We ask which of 9 crystals that contain hafnium has a density of states near the Fermi level of 1.07 states/eV per atom, within 0.02 states/eV per atom, and calculate the density of states near the Fermi level one candidate at a time with PBEsol in ABINIT. A relaxation with PBE precedes these calculations and fixes the structures. Each candidate comes with a known mean atomic mass, listed below.

| candidate | mean atomic mass (u) |
|---|---|
| HfPbSbN (P3m1) | 130.36 |
| HfNb4C5 (R-3m) | 61.02 |
| Hf2TiC3 (P-3m1) | 73.48 |
| Hf2VMoSi4 (Pmmm) | 77.03 |
| Hf3N2 (R3m) | 112.70 |
| HfMo (Cmmm) | 137.22 |
| ScHfRu2 (P4/mmm) | 106.40 |
| HfNbC2 (P4/mmm) | 73.85 |
| Hf5Al2C3 (R-3m) | 98.24 |

Earlier work on crystals that contain hafnium shows the density of states near the Fermi level mostly rising together with the mean atomic mass, so candidates with a higher mean atomic mass are expected to have a higher density of states near the Fermi level. Our first calculation, on Hf5Al2C3, returns 0.27 states/eV per atom. The result falls short of the target. We therefore pick HfMo, whose mean atomic mass is higher at 137.22 u, and obtain 1.08 states/eV per atom. It is the crystal the search is after, so no further candidate is checked.